Locating the strain along the line at right angles to a shortest lattice vector under uniaxial stress at which WMoS4 (single layer) reaches a set electron affinity

The question for WMoS4 (single layer) is which strain along the line at right angles to a shortest lattice vector under uniaxial stress gives an electron affinity of 4.186 eV within 0.008 eV. Runs with PBE in ABINIT settle it. We can run the calculation at -1.5, -0.75, 0, +0.75 and +1.5 %, but not at any other setting.

At 0 %, the first result is 4.143 eV. Too low, but a single run does not tell us the direction. At +1.5 % the result is 4.232 eV. A straight line through the last two runs reaches the target at about +0.72 %. The nearest available setting is +0.75 %, which gives 4.184 eV. With this, the target is met and the search is complete.